The pressure that gives SrBiNO2 (I4/mcm) a chosen lattice parameter a

At what pressure does the lattice parameter a of SrBiNO2 (I4/mcm) come to 5.79 Å, within a tolerance of 0.01 Å? Calculations with PBEsol in VASP 6.6.1 are used to find out. For this question the available runs cover 0, 2.5, 5 and 7.5 GPa only.

The first run, at 0 GPa, gives 5.92 Å. Given that pressure usually shortens the lattice parameters, a result that is too high calls for a move toward 2.5 GPa. The run there gives 5.87 Å. By a linear estimate from the last two runs, the target should lie near 6.5 GPa. Using the closest available setting, 7.5 GPa, gives 5.79 Å. This meets the target of 5.79 Å within the tolerance, and the search is complete.